Task: find the biaxial strain in the (001) plane at which the density of AlRu (CsCl type) reaches 8.278 g/cm³ within 0.010 g/cm³, using r2SCAN calculations in the unnamed plane-wave code. The search is restricted to the settings -3, -2, -1 and 0 %.

A first run at 0 % yields 8.018 g/cm³.

The current value is too low. As stretching a crystal usually lowers its density, -1 % is the setting to try next. It gives 8.107 g/cm³.

Drawing a straight line through the last two results gives roughly -2.9 %. The closest setting, -3 %, yields 8.279 g/cm³.

This is within the tolerance of the target, so the search ends.